# Finding the pressure that gives SrSc2PbO6 (P4/mmm) a chosen lattice parameter c

Let me now determine at which pressure the lattice parameter c of SrSc2PbO6 (P4/mmm) equals 8.13 Å to within 0.01 Å. I calculate it with PBEsol, running VASP. My calculations are limited to the following settings: 0, 3, 6 and 9 GPa.

Starting at 9 GPa, I find 8.03 Å. The current result is too low. I use the fact that pressure usually shortens the lattice parameters, so 3 GPa is the natural next step. It gives 8.13 Å. That meets the target 8.13 Å within the tolerance, and I stop.